The question was at which biaxial strain in the (100) plane the band gap of Li2TeO3 (Cc) reached 3.641 eV, within 0.007 eV. It was answered with mBJ calculations in VASP 6.6.1. Structural relaxation had been done beforehand with LDA. Runs were available for -1, -0.5, 0, +0.5 and +1 %, and only for these.

A first run was made at 0 %. It gave 3.676 eV.

Since the result was too high and a single run gave no direction, a second run followed at +0.5 %. The result was 3.654 eV.

From the last two runs, a linear estimate placed the target near +0.80 %. Since +1 % was the closest available setting, it was used, giving 3.637 eV.

With this the target of 3.641 eV was met within the tolerance, and the search stopped.